The maximum zone-centre vibration frequency of Si2GeN4 (I-42d) depends on the share of Si replaced by Sn. We look for the share of Si replaced by Sn at which it equals 688.2 cm⁻¹, within 10.0 cm⁻¹. All runs use SevenNet-l3i5 in SevenNet 0.13.0. The calculations are limited to the settings 25, 50, 75 and 100 %.

We begin at 25 %. The result is 924.7 cm⁻¹.

The first setting lies at the end of the range. Its value is too high. So the search continues on the one side that is left, with 50 %. This gives 840.4 cm⁻¹.

We draw a straight line through the last two results. It meets the target near 95 %. We run at 100 %, the closest setting, and get 685.5 cm⁻¹.

At 100 % we obtain 685.5 cm⁻¹. This lies within the tolerance, so the answer is 100 %. The search used three runs.

All runs from this exercise are collected in the following table. The order is the order of calculation.

\begin{tabular}{lr}
\hline
share replaced (\%) & max. vibration at Γ (cm⁻¹) \\
\hline
25 & 924.7 \\
50 & 840.4 \\
100 & 685.5 \\
\hline
\end{tabular}